Using r2SCAN in GPAW 26.7.0, we calculate the formation energy of candidates from a set of 11 crystals of space group Cm that contain arsenic, one at a time, until one lies within 0.03 eV/atom of -0.12 eV/atom.

From earlier calculations we already know the volume per atom of every candidate. The values are collected here:

| candidate | volume per atom (Å³) |
|---|---|
| Tl3AsSe2S | 29.18 |
| AlIn5As3P3 | 26.01 |
| TaNb3As2P2 | 16.72 |
| Ga2InBi2As | 30.51 |
| TaNbW2As8 | 17.59 |
| Al3In2SbAs4 | 26.05 |
| NbMoAs4 | 17.61 |
| Al6Ga2As7P | 22.63 |
| Ta2Nb4AsP5 | 16.17 |
| AlGa4As5 | 22.91 |
| In6Sb2As2PN | 27.30 |

Among crystals of space group Cm that contain arsenic, a larger volume per atom mostly goes with a higher formation energy, according to earlier results. That helps us decide which candidate to try.

Our first candidate, Tl3AsSe2S, gives a formation energy of -0.38 eV/atom.

We are below the target. The next crystal, Ga2InBi2As, has a larger volume per atom (30.51 Å³) and gives -0.14 eV/atom.

This is the one we were looking for, found after two runs.